The hunt through crystals of four elements for a given formation energy

Among 10 crystals of four elements, we look for one whose formation energy is −2.818 eV/atom, give or take 0.070 eV/atom, using PW91 in SIESTA to calculate one candidate after another.

Each candidate's volume per atom has been calculated before. The values are as follows.

```
candidate             volume per atom (Å³)
Sr2ScVO6 (I4/m)                     12.471
YTi2AuO6 (Pmn2_1)                   12.203
YTi2CuO6 (Pmn2_1)                   11.417
Sr2ScTaO6 (P4/mmm)                  13.608
Cs2Pb2Br3Cl3 (P-4m2)                41.019
Sr3CdFe2O6 (C2/m)                   14.516
Cs2HgPdCl6 (I4/mmm)                 31.304
YTi2AgO6 (Pmn2_1)                   11.542
ZnHgS2O8 (Pm)                       12.249
Cs2Rb2Se3S3 (Cm)                    35.652
```

Within crystals of four elements, earlier results link a larger volume per atom to a higher formation energy in most cases. That link steers the choice. The search starts with Sr3CdFe2O6, whose formation energy turns out to be −2.064 eV/atom. That is too high, so the next candidate should have a smaller volume per atom: YTi2AgO6, at 11.542 Å³. It gives −2.821 eV/atom. That matches the target of −2.818 eV/atom within the tolerance, so the search ends with this crystal.